Task: find which of 10 crystals of space group P3m1 has a Fermi velocity of 7.1 ×10⁵ m/s, within 0.2 ×10⁵ m/s. The Fermi velocity is calculated for one candidate at a time, with PW91 in FLEUR. Before these calculations, the structures were relaxed with PBE.

For every candidate, the mean atomic mass is known in advance. It is given below.

| candidate | mean atomic mass (u) |
|---|---|
| Co2CuAg | 72.3 |
| GeSnPb2 | 151.4 |
| HfNbCN | 74.4 |
| PdPtBiSb | 158.1 |
| FeNi2Pt | 92.1 |
| TiAl2Ni | 40.1 |
| AlCo2Cu | 52.1 |
| GeSnPbC | 102.6 |
| HfTaCN | 96.4 |
| TiAl2Ag | 52.4 |

Guide for the choice: among crystals of space group P3m1, a higher mean atomic mass has mostly come with a higher Fermi velocity in earlier results.

GeSnPbC is calculated first and gives 6.1 ×10⁵ m/s. Too low. We choose GeSnPb2, with a higher mean atomic mass of 151.4 u. It gives 3.9 ×10⁵ m/s. GeSnPb2 breaks the rule of thumb. Its result is further from the target, so the mean atomic mass alone is not enough. The search continues. To bring the result up, I went to PdPtBiSb, which has a higher mean atomic mass (158.1 u). Its result was 7.0 ×10⁵ m/s. The target was 7.1 ×10⁵ m/s. This crystal meets it, so the search stops.